The task is to find a crystal with an electron affinity of 3.78 eV, within 0.03 eV, among 9 single layers. Calculations run one by one with PBE in GPAW 26.7.0. The crystal structures were relaxed beforehand with PBE+D3(BJ).

Known band gaps from earlier calculations, listed by candidate:

| candidate | band gap (eV) |
|---|---|
| W2MoS6 | 1.82 |
| CaHBr | 4.25 |
| ZrSeS | 0.50 |
| Ga3InSe2S2 | 1.98 |
| Sc2CdSe4 | 1.30 |
| WS2 | 1.92 |
| GaS | 2.54 |
| PtS2 | 1.79 |
| BiSbSe2I2 | 1.52 |

Earlier results for single layers show a trend. Those with a larger band gap mostly have a smaller electron affinity. This guides the choice of the next candidate. The search starts with CaHBr, which gives 2.76 eV. The result is below the target. GaS has a smaller band gap (2.54 eV) and is tried next. It gives 3.74 eV. Too low. So the next pick has a smaller band gap. Ga3InSe2S2, with 1.98 eV, gives 3.79 eV. This is the crystal the search was for. The search ends.